The goal is a volume per atom of 12.217 Å³ for Ga3InO6 (Cm), give or take 0.050 Å³. The question is what biaxial strain in the (010) plane gets there. We use GFN1-xTB calculations in tblite to find out. Runs were possible at a fixed set of settings only. These were 0, +1.5, +3 and +4.5 %.

The search begins at 0 %, with a result of 11.854 Å³. The current value is too low. Here the physics helps, since stretching a crystal usually gives it more volume. The next setting is therefore +3 %. It gives 12.385 Å³.

A linear estimate puts the target at roughly +2.1 %. We try +1.5 %, the nearest setting, and get 12.113 Å³. Between +1.5 % and +3 % there are no other settings to try. Their results fall on either side of 12.217 Å³, but neither is close enough. The nearer one is +1.5 %, which gives 12.113 Å³. A straight line between the two results crosses the target at about +2.1 %.